# Choosing from crystals of space group R3 that contain oxygen on the basis of minimum direct gap

Which of 8 crystals of space group R3 that contain oxygen has a minimum direct gap of 3.42 eV, within 0.08 eV? The minimum direct gap is calculated for one candidate at a time with RPBE in SIESTA 5.4.2.

The following table gives, for each candidate, the formation energy as found in earlier calculations.

```
candidate  formation energy (eV/atom)
ScAl2InO6                     -2.5795
Sc3AlO6                       -3.2271
Sc3InO6                       -2.8958
LaYSc2O6                      -3.3279
TaNbCu2O6                     -1.8682
TaNbAg2O6                     -1.8723
LaSc3O6                       -3.3737
Na2TaNbO6                     -2.5170
```

Within crystals of space group R3 that contain oxygen, earlier work shows that a smaller minimum direct gap is mostly found together with a higher formation energy, and candidates are chosen accordingly. LaSc3O6 is taken first. Its minimum direct gap is 4.22 eV. The result exceeds the target. The next candidate is therefore Sc3InO6, whose formation energy is higher at -2.8958 eV/atom, and it yields 3.67 eV. A linear estimate from the last two results places the target near a formation energy of -2.6786 eV/atom. The closest remaining candidate is ScAl2InO6, at -2.5795 eV/atom, which yields 3.16 eV. The formation energy of the wanted crystal should lie between -2.8958 eV/atom and -2.5795 eV/atom, on the evidence of the results so far and the rule behind the search. No untried candidate is to be found there, so the search stopped after three runs. The nearest result was 3.67 eV, for Sc3InO6.